# Screening films with (100) faces by minimum direct gap

The task is to find which of 13 films with (100) faces comes to a minimum direct gap of 3.797 eV, allowing 0.100 eV. The candidates are calculated with r2SCAN in VASP, one at a time. The table below lists the mean nearest-neighbour distance of each candidate, taken from earlier calculations.

```
candidate	crystal structure	film	mean nearest-neighbour distance (Å)
Si4SnC(100)	Imm2	3.6 Å	2.0832
Sr4MgZnN4(100)	Cmmm	10.8 Å	2.1647
HfNbNO3(100)	P2_1	14.9 Å	1.9873
LiC(100)	Immm	5.4 Å	1.7059
CO2(100)	P4_12_12	6.0 Å	1.2836
AlInTl2Se4(100)	I-42m	8.0 Å	2.6534
TiO2(100)	rutile	6.9 Å	1.8749
Sr2TiSnO6(100)	P4/mbm	11.3 Å	2.0374
ZnCd2SeS2(100)	I-4m2	8.1 Å	2.4248
K2S3(100)	Cmc2_1	3.6 Å	2.4527
Cs2PdI6(100)	I4/mmm	13.8 Å	2.9776
ScIn2N3(100)	Cmc2_1	16.0 Å	2.1045
AlGa2Sb3(100)	Imm2	8.7 Å	2.6488
```

Earlier results for films with (100) faces show that those with a larger mean nearest-neighbour distance mostly have a lower value of the minimum direct gap. This was used to guide the choice of candidates. Si4SnC(100) is calculated first, with a result of 1.340 eV. The value is too low. The next choice is therefore CO2(100), which has a smaller mean nearest-neighbour distance of 1.2836 Å, and its result is 5.476 eV. A straight line through the two latest results points to a mean nearest-neighbour distance near 1.6082 Å. The remaining candidate closest to this is LiC(100) (1.7059 Å). The calculation yields 3.832 eV. This is within the tolerance of the target, so this crystal is the one that was looked for.